The task is to find the pressure at which Cu2SeBr2 (Pmmm) has a volume per atom of 24.722 Å³, to within 0.200 Å³. Calculations with r2SCAN+D3(BJ), run in VASP 6.6.1, are used for this. Runs can be carried out at 0, 1, 2 and 4 GPa, and at no other setting.

A first calculation at 0 GPa gives 26.342 Å³. The value so far is too high. Since pressure lowers the volume per atom, the next setting is 2 GPa, which gives 23.963 Å³. The last two results, joined by a straight line, meet the target at about 1.4 GPa. At 1 GPa, the available setting closest to this, the result is 24.725 Å³. This meets the target of 24.722 Å³ within the tolerance. The search is complete.